Among 13 crystals that contain chlorine, one with a heat capacity at 300 K of 20.9 J/(K·mol of atoms) ± 0.2 J/(K·mol of atoms) is to be found. PET-OMAD-S calculations in UPET 0.3.1 are made for one candidate at a time. The mean nearest-neighbour distance of each candidate, known from earlier calculations, is listed in the table below.

| candidate | structure | mean nearest-neighbour distance (Å) |
|---|---|---|
| RbKCl2 | P4/mmm | 3.2047 |
| RbK3Cl4 | Pm-3m | 3.1653 |
| Cs2AgSbCl6 | Fm-3m | 2.8611 |
| KNa3Cl4 | Pm-3m | 2.9091 |
| NaAgCl2 | P4/mmm | 2.7398 |
| Li4BrCl3 | Pm-3m | 2.5826 |
| Rb2BrCl | P4/mmm | 3.3538 |
| PbClF | P4/nmm | 2.7036 |
| Ba3SrCl8 | Pm-3m | 3.0556 |
| BeCl2 | P3_121 | 2.0249 |
| K4H3Cl | Pm-3m | 2.9572 |
| Cu4I3Cl | P-43m | 2.4272 |
| Cs2InAgCl6 | Fm-3m | 2.7732 |

Among crystals that contain chlorine, a larger mean nearest-neighbour distance has mostly been found together with a higher heat capacity at 300 K in earlier results. The choice of the next candidate was guided by this.

For Li4BrCl3, the first candidate, a heat capacity at 300 K of 24.6 J/(K·mol of atoms) is calculated. The result is above the target. BeCl2, whose mean nearest-neighbour distance is smaller (2.0249 Å), is calculated next, and 21.0 J/(K·mol of atoms) is obtained. With this, the sought crystal is found, and no further candidates were calculated.